Searching crystals of two elements for a wanted mean nearest-neighbour distance

Here is how I searched 12 crystals of two elements for a mean nearest-neighbour distance of 2.75 Å, within 0.05 Å. The runs used WC in GPAW, one candidate at a time. For guidance I used the mean atomic mass, which is known for all of them:

| candidate | mean atomic mass (u) |
|---|---|
| Al2Ir (P4/mmm) | 82.1 |
| LaBi3 (Cu3Au type) | 191.5 |
| NiAs (NiAs type) | 66.8 |
| MgTe2 (R-3m) | 93.2 |
| Ta3Al (Pm-3n) | 142.5 |
| PbTe (Cmcm) | 167.4 |
| NiSi (Pmmn) | 43.4 |
| Rh7Sn (Fm-3m) | 104.9 |
| CaBi3 (Cu3Au type) | 166.8 |
| ZnS (P6_3mc) | 48.7 |
| CaCl2 (Pnnm) | 37.0 |
| SnN (rock salt) | 66.4 |

The choice follows a trend seen for crystals of two elements: where the mean atomic mass is higher, the mean nearest-neighbour distance is mostly larger too.

First up was Al2Ir. The result was 2.55 Å. That is too low, so I picked a crystal with a higher mean atomic mass: Rh7Sn, at 104.9 u. It gave 2.73 Å. That matches 2.75 Å within the tolerance. This is the one. It took two runs.